### Finding the right pressure for the band gap of BaSrZr2O6 (P4/mmm)

For BaSrZr2O6 (P4/mmm), we want a band gap of 3.327 eV (within 0.005 eV) and ask which pressure gives it. Calculations with PBE in Quantum ESPRESSO 7.5 were used to find out. The calculations could be done at 0, 2, 4, 6 and 8 GPa only.

The first run, at 0 GPa, gives 3.244 eV. The value from the first run, at the extreme setting, was too low. With only one direction left to go, we moved on to 2 GPa. This run gave 3.273 eV. Following a straight line through the two latest points, the target should be at roughly 5.7 GPa. At 6 GPa, the closest setting available, we get 3.325 eV. This is close enough to 3.327 eV, and we are done after three runs.